We looked for a crystal among 11 crystals of four elements whose formation energy is -1.44 eV/atom, with a tolerance of 0.10 eV/atom. Each candidate was calculated in turn with PBEsol in VASP. We start from the mean nearest-neighbour distances of the candidates, which were calculated before:

```
candidate	structure	mean nearest-neighbour distance (Å)
WMoTe2O12	P4/mmm	1.8909
Ca2TiNbO6	P4/mmm	2.0878
TiNb3C2N2	R3m	2.1680
La2MgHfO6	R-3	2.1172
TiNbPb2O6	R3m	2.1215
YScIn2N4	R-3m	2.3143
Co2CuPdO4	P2/m	1.8891
Cr6SiSnB	P-6	2.2748
In2CdSnSb4	Cm	2.8018
Sr2CdHg4Sn	R-3m	3.1441
BaNaVF6	P312	2.0510
```

Earlier results for crystals of four elements show that those with a larger mean nearest-neighbour distance mostly have a higher formation energy. We used this to guide which candidate to try.

We started with YScIn2N4, which gives -0.90 eV/atom.

Since this is too high, the next candidate should have a smaller mean nearest-neighbour distance. We chose TiNb3C2N2 (2.1680 Å) and got -1.09 eV/atom.

Following a straight line through the last two points, the target should be at a mean nearest-neighbour distance of roughly 1.8985 Å. WMoTe2O12 (1.8909 Å) is the closest remaining candidate, and it gives -1.45 eV/atom.

This crystal fits the target of -1.44 eV/atom, and the search ends after three runs.